**Finding a wanted volume per atom among crystals that contain germanium**

Here we go through 10 crystals that contain germanium, calculating the volume per atom of one at a time with PBE+U in VASP, until one reaches 14.77 Å³ within 0.30 Å³.

For guidance, the table below gives the known mean atomic mass of each candidate.

```
candidate       structure  mean atomic mass (u)
CdFe2GeO5          P2_1/m                 41.86
V2GeO4         I2_12_12_1                 34.07
VAgGe2O6             C2/c                 40.01
Mn2Ag2Ge2O7          Ama2                 44.84
Ca3MnGe2O8           C2/c                 32.03
LaMnGe2O7            Cmme                 41.01
GdAu4Ge2         P4_2/mmc                155.77
CaCrGeO5             C2/c                 30.59
MnTl2Ge2O6           Fdd2                 64.09
Li8Nd5Eu2Ge10        Cmmm                 72.28
```

Among crystals that contain germanium, a higher mean atomic mass has in earlier results mostly gone with a larger volume per atom, and we use this to pick the next candidate.

The first candidate is Ca3MnGe2O8, and its volume per atom comes out as 13.47 Å³. Since the value is too low, we move to Mn2Ag2Ge2O7, which has a higher mean atomic mass (44.84 u). The result is 14.91 Å³. That meets the target: Mn2Ag2Ge2O7, with 14.91 Å³, found after two runs.